W (bcc): which biaxial strain in the plane normal to [001] gives a pressure of −15.0 GPa, to within 0.2 GPa? Calculations with r2SCAN in the unnamed plane-wave code should answer this. Possible settings for the runs: -4.64, -3.42, -3.08, -1.75, -0.99, -0.43, +0.25, +0.94, +4.37 and +4.55 % only.

At −0.43 % the result is 1.7 GPa.

The result is too high, and stretching a crystal lowers the pressure in it. Moved to +4.55 % accordingly, which gives −15.6 GPa.

The last two runs, joined by a straight line, meet the target at roughly +4.38 %. Using +4.37 %, the nearest available, gives −15.1 GPa.

Inside the tolerance, so search finished. Total: three runs.

The runs, tabulated in the order they were performed:

| strain (%) | pressure (GPa) |
|---|---|
| −0.43 | 1.7 |
| 4.55 | −15.6 |
| 4.37 | −15.1 |